Suppose we need a crystal with a c-axis Drude plasma energy of 8.035 eV, within 0.200 eV, from a set of 12 crystals of space group I4/mmm that contain rhodium. Calculations with PBEsol in VASP 6.6.1 are done for one candidate after another. We begin from the volume per atom of each candidate, known from earlier calculations and shown in the table below.

```
candidate	volume per atom (Å³)
PtRhRu2	13.75
BaRh2Ge2	20.42
NiRh2	12.54
CaRh2P2	15.30
YRh2Si2	15.97
BaRh2As2	20.66
YRh2Ge2	17.08
PtRh3	13.86
Cu2PtRh	12.94
LaRh2Ge2	18.20
Pt2Rh	14.51
PtRhIr2	14.15
```

In earlier results for crystals of space group I4/mmm that contain rhodium, the volume per atom and the c-axis Drude plasma energy mostly move in opposite directions, those with a larger volume per atom having a lower c-axis Drude plasma energy. We follow this trend in choosing. For PtRh3, the first candidate, the result is 8.601 eV. Being above the target, this points to a larger volume per atom, so we try Pt2Rh at 14.51 Å³. It yields 8.151 eV. This crystal is the one we were looking for, found after two runs.